## Search over pressure for the band gap of K2SeBr6 (Fm-3m)

For K2SeBr6 (Fm-3m), the pressure giving a band gap of 1.612 eV, within 0.010 eV, was sought. The runs used r2SCAN in GPAW 26.7.0. Runs were available for 0, 1, 2 and 3 GPa, and only for these.

At 0 GPa, the starting point, the result was 1.847 eV. The value from the first run was too high. That run had used an extreme setting, so all remaining settings lay on one side of it, and 1 GPa came next, giving 1.746 eV. A linear estimate from the last two runs put the target at about 2.3 GPa. The run was made at 2 GPa, the closest setting available, and gave 1.673 eV. The straight line through the last two points crossed the target at about 2.8 GPa. At 3 GPa, the nearest setting, the result was 1.617 eV. This was within the tolerance, and the search ended after four runs.

The table below lists each run described above, in chronological order.

```json
[
  {"pressure (GPa)": 0, "band gap (eV)": 1.847},
  {"pressure (GPa)": 1, "band gap (eV)": 1.746},
  {"pressure (GPa)": 2, "band gap (eV)": 1.673},
  {"pressure (GPa)": 3, "band gap (eV)": 1.617}
]
```